## Finding a crystal with a given band gap among crystals that contain sodium

Using TPSS in VASP, we calculate the band gap of 12 crystals that contain sodium one at a time until we find one that reaches 1.0 eV within 0.2 eV. All crystal structures had first been relaxed with PBEsol, and the calculations were then carried out on those structures. The mean atomic mass of each candidate is known beforehand and is listed below.

| candidate | structure | mean atomic mass (u) |
|---|---|---|
| RbNa2 | P-3m1 | 43.82 |
| NaLiS2 | P6_3/mmc | 23.51 |
| NaMnF3 | cubic perovskite | 26.98 |
| NaNbO3 | cubic perovskite | 32.78 |
| Na2MgCl4 | Pbam | 30.30 |
| Na6CS | R-3m | 22.75 |
| Rb2Na | P-3m1 | 64.64 |
| NaAuTe | P6_3/mmc | 115.85 |
| Na2Mn2SbAs | P4mm | 58.76 |
| Na6TeC | R-3m | 34.69 |
| Na3Li2F5 | R-3m | 17.78 |
| NaCu3O2 | R-3m | 40.94 |

For crystals that contain sodium, earlier results suggest that the mean atomic mass and the band gap tend to move in opposite directions: a higher mean atomic mass mostly comes with a smaller band gap. This helps us choose among the candidates. For the first candidate, Na6TeC, the band gap comes to 0.0 eV. Since the value is too low, the search turns to a lower mean atomic mass, choosing NaLiS2 (23.51 u). It gives 1.1 eV. That falls within the tolerance, so the search ends here with this crystal after two runs.